We look for a crystal with a work function of 2.73 eV, within 0.05 eV. There are 10 films that contain carbon to choose from. Each candidate is calculated on its own, with PBE in VASP. Earlier calculations provide one more number per candidate, the mean nearest-neighbour distance. See the table.

| candidate | crystal structure | film | mean nearest-neighbour distance (Å) |
|---|---|---|---|
| HfTiCN(110) | P4/mmm | 6.8 Å | 2.164 |
| MoSiC2(11-20) | P6_3mc | 6.2 Å | 1.875 |
| HfTi2CN2(010) | Immm | 8.9 Å | 2.118 |
| TiVC2(10-10) | R-3m | 3.5 Å | 1.983 |
| TaNbC(11-20) | P3m1 | 4.7 Å | 2.106 |
| NbVBC(110) | – | 8 Å, Nb at the surface | 2.085 |
| TaC(11-20) | P6_3mc | 8.6 Å | 2.046 |
| Hf2CN(110) | P4/mmm | 9.2 Å | 2.218 |
| Ti3CN2(100) | P2_1/m | 10.5 Å | 2.019 |
| NbC(001) | rock salt | 4.5 Å | 2.139 |

This rule holds for films that contain carbon in earlier results: if the mean nearest-neighbour distance is larger, the work function is mostly smaller. It guides the search.

Candidate 1 is MoSiC2(11-20). We get a work function of 4.70 eV. Too high. We move to a larger mean nearest-neighbour distance and choose HfTiCN(110), whose mean nearest-neighbour distance is 2.164 Å. The result is 3.09 eV. The result is too high, so we go to a larger mean nearest-neighbour distance. The next candidate is Hf2CN(110) (mean nearest-neighbour distance 2.218 Å). We get 2.75 eV. For Hf2CN(110) we get 2.75 eV. This is close enough to 2.73 eV, so we stop here.